The task is to find, among 14 crystals of space group C222, one whose maximum zone-centre phonon frequency without LO shift is 509.74 cm⁻¹, within 20.00 cm⁻¹. Candidates are calculated one after another with SevenNet-l3i5 in SevenNet. The table below lists the mean nearest-neighbour distance for each candidate, taken from earlier calculations.

| candidate | mean nearest-neighbour distance (Å) |
|---|---|
| Hf2CoNi3Si4 | 2.38 |
| ZrTi3Se8 | 2.55 |
| AuHgPb8 | 3.03 |
| W2MoSi6 | 2.56 |
| Ti3NbSi8 | 2.55 |
| CuAuSn8 | 2.83 |
| Sn5Pb3 | 3.11 |
| ZrV3Si8 | 2.53 |
| Ta2NbSi6 | 2.58 |
| HfTa2Ge6 | 2.68 |
| Ti3NbO8 | 1.97 |
| HfSi4Ge6Sn | 2.46 |
| HfTi2O6 | 1.84 |
| In8CdNi | 2.73 |

For crystals of space group C222, earlier results show that the maximum zone-centre phonon frequency without LO shift is mostly lower where the mean nearest-neighbour distance is larger. We let this guide the search.

For CuAuSn8, the first crystal calculated, the maximum zone-centre phonon frequency without LO shift is 132.40 cm⁻¹.

The result is below the target, which points to a crystal with a smaller mean nearest-neighbour distance. For Hf2CoNi3Si4, with a mean nearest-neighbour distance of 2.38 Å, the value obtained is 495.85 cm⁻¹.

This is the crystal we were looking for, so the search ends here.